The question is at which biaxial strain in the (0001) plane the density of states near the Fermi level of FeNiPt (P3m1) reaches 0.87 states/eV per atom, within 0.01 states/eV per atom. Calculations with PW91 in VASP answer it. No runs can be made at settings other than -2, -1, 0, +1 and +2 %.

A first run at -1 % gives 0.89 states/eV per atom. The result lies above the target. The direction of change is not yet known. A second run follows at -2 %. It gives 0.87 states/eV per atom. With 0.87 states/eV per atom, the run at -2 % matches the target of 0.87 states/eV per atom. No further runs are needed.